Using SevenNet with SevenNet-0, a series of runs is made to locate the share of Ga replaced by Al at which the Young's modulus of Ga8SbP7 (Cm) matches 83.7 GPa to within 0.5 GPa. The available runs are restricted to 12.5, 62.5, 75 and 100 %.

The first run, at 62.5 %, gives 82.2 GPa.

That is too low, but which way to go is not yet known from one run. A trial at 12.5 % gives 77.1 GPa.

A straight line through the last two runs reaches the target at about 77 %. The nearest available setting is 75 %, which gives 83.5 GPa.

The result is within tolerance, which concludes the search.